# The effective hole mass of crystals that contain scandium: a targeted screening

The effective hole mass of 14 crystals that contain scandium is to be calculated with PBEsol in VASP, one candidate at a time, until one meets 0.794 mₑ within 0.070 mₑ. Values of the band gap from earlier calculations are available for all candidates and appear in the table that follows.

| candidate | structure | band gap (eV) |
|---|---|---|
| LiScTe2 | R3m | 1.3 |
| LaLuScAlO6 | R3 | 3.8 |
| Y2Sc4GaInN8 | Pm | 0.6 |
| MgScGaO4 | R3m | 3.2 |
| Sc3AlGa4P8 | Fmm2 | 1.0 |
| Cs2ScTlCl6 | Fm-3m | 3.3 |
| YSc2Al2N5 | Immm | 0.4 |
| ScGaCu2O4 | P-31m | 1.6 |
| LaLuSc2O6 | P-3m1 | 3.1 |
| LaSc2SbO6 | R32 | 1.1 |
| NaScTe2 | I4/mcm | 0.7 |
| KScZr2O6 | Amm2 | 3.4 |
| Y2Sc2GaIn2N7 | Imm2 | 1.2 |
| ScNbSi2O8 | I-4m2 | 3.0 |

Earlier results for crystals that contain scandium show that those with a larger band gap mostly have a larger effective hole mass, and this guided the choice of candidates.

Starting with ScNbSi2O8, the calculated effective hole mass is 2.485 mₑ. To bring the result down, we choose a crystal with a smaller band gap, YSc2Al2N5 at 0.4 eV, which gives 0.400 mₑ. The straight line through the last two points reaches the target at a band gap near 0.9 eV, and Sc3AlGa4P8, whose band gap of 1.0 eV is closest among those left, yields 0.820 mₑ. This crystal therefore meets the target of 0.794 mₑ, which completes the search after three runs.